Here the task is to find which pressure gives AlIn5P6 (P-4m2) a density of 4.534 g/cm³, within 0.020 g/cm³, and PET-OMAD-S calculations in UPET do the work. Keep in mind, though, that runs are possible at 0, 1.5, 3 and 6 GPa and nowhere in between.

First we try 0 GPa. That gives 4.447 g/cm³. The value so far is too low, and since pressure raises the density, the next setting to try is 1.5 GPa, which gives 4.541 g/cm³. That is within the tolerance of the target, so the search stops here. Between the runs, an interpolation puts the exact value of 4.534 g/cm³ at about 1.39 GPa.